# Going through crystals of space group I-4 to match a band gap

Here we have 10 crystals of space group I-4, and we want the one whose band gap is 0.44 eV, give or take 0.09 eV. The band gap of each candidate gets calculated with PBE+D3(BJ) in GPAW, one after the other. For the structures, we used ones already relaxed with PBE, a separate method from the one used here.

Each candidate comes with a known mean atomic mass:

```
candidate,mean atomic mass (u)
Ga2CdS4,54
Al2GaBN4,24
Al2CdS4,42
Cu2GePbSe4,90
K2CdSiSe4,67
Ga5As4P,68
Be2SiGeAs4,52
AlGaCdS4,48
Ag2GePbSe4,101
BeCdSn2P4,60
```

Earlier results for crystals of space group I-4 show that those with a higher mean atomic mass mostly have a smaller band gap, so we use that to choose.

Starting with Al2CdS4, we get a band gap of 2.69 eV. The result exceeds the target, and the search turns to a higher mean atomic mass. The choice is Cu2GePbSe4, at 90 u, which yields 0.00 eV. Below the target. Next is Ga5As4P, whose mean atomic mass is lower at 68 u, giving 0.47 eV. Here we have it: this crystal is the one we wanted.